Which of 14 films with (001) faces that contain tellurium has a surface energy of 0.526 J/m², within 0.020 J/m²? To answer this, the surface energy is calculated for one candidate at a time with PBEsol in the unnamed code. For each candidate, the mean nearest-neighbour distance is already known from previous calculations and is tabulated below.

| candidate | crystal structure | film | mean nearest-neighbour distance (Å) |
|---|---|---|---|
| TaTeS(001) | I-4m2 | 5.2 Å | 2.51 |
| Pb2TeSe(001) | C2/m | 7.3 Å | 2.94 |
| Tl2HgSiTe4(001) | I-42m | 10.5 Å | 2.79 |
| ReTeS(001) | F-43m | 10.0 Å | 2.45 |
| FeSbTe(001) | P2_1/c | 5.9 Å | 2.54 |
| La2BiTe(001) | I4_1/amd | 9.7 Å | 3.17 |
| PbTe(001) | rock salt | 9.7 Å | 3.13 |
| YbTe(001) | rock salt | 12.5 Å | 3.04 |
| In2Te(001) | C2/m | 12.6 Å | 3.01 |
| Te11Se(001) | C2 | 5.9 Å | 2.93 |
| RhAsTe(001) | P2_13 | 15.4 Å | 2.49 |
| GeTe(001) | P4/nmm | 13.3 Å | 2.79 |
| Y5AuTe4(001) | I4/m | 12.1 Å | 2.91 |
| Sr5TeSe4(001) | I4/m | 9.4 Å | 3.08 |

Earlier results for films with (001) faces that contain tellurium show that those with a larger mean nearest-neighbour distance mostly have a lower surface energy. This trend, which holds for films with (001) faces that contain tellurium, guides the choice of candidates. For PbTe(001), the first candidate, the surface energy comes out at 0.268 J/m². The result is below the target, which points to a crystal with a smaller mean nearest-neighbour distance. Tl2HgSiTe4(001), whose mean nearest-neighbour distance is 2.79 Å, gives 0.525 J/m². Being within the tolerance, this crystal satisfies the search, and no further candidates are examined.